**Screening of films with (100) faces that contain oxygen for electron affinity**

The search seeks, among 11 films with (100) faces that contain oxygen, one with an electron affinity of 6.618 eV to within 0.200 eV, calculating each candidate in turn with PBE in VASP. The calculations use structures relaxed earlier with PBEsol.

From earlier calculations, the candidates have the following band gaps.

| candidate | crystal structure | film | band gap (eV) |
|---|---|---|---|
| AlInO3(100) | C2/m | 6.3 Å | 2.647 |
| LaTaSi2O8(100) | I-4m2 | 10.3 Å | 3.066 |
| BaBiBrO2(100) | I4mm | 8.1 Å | 2.120 |
| Al2O3(100) | C2/m | 17.2 Å | 4.310 |
| HfSiO4(100) | Pmn2_1 | 8.9 Å | 3.092 |
| Hf3SiO8(100) | Cmmm | 9.9 Å | 1.825 |
| PbO2(100) | Pbcn | 10.1 Å | 0.203 |
| BaCO3(100) | C2/m | 10.1 Å | 3.848 |
| GeO2(100) | Pbcn | 8.7 Å | 1.800 |
| ZrO2(100) | – | 10 Å, O at the surface | 3.581 |
| Sr2ZrTiO6(100) | I4/m | 11.2 Å | 2.992 |

Earlier results for films with (100) faces that contain oxygen show that those with a larger band gap mostly have a smaller electron affinity, which guides the choice of candidates.

1. LaTaSi2O8(100) is taken first and gives 3.891 eV.
2. Since the value is too low, GeO2(100) follows, with its smaller band gap of 1.800 eV. The result is 6.581 eV.

It is thus the crystal sought, found after two runs.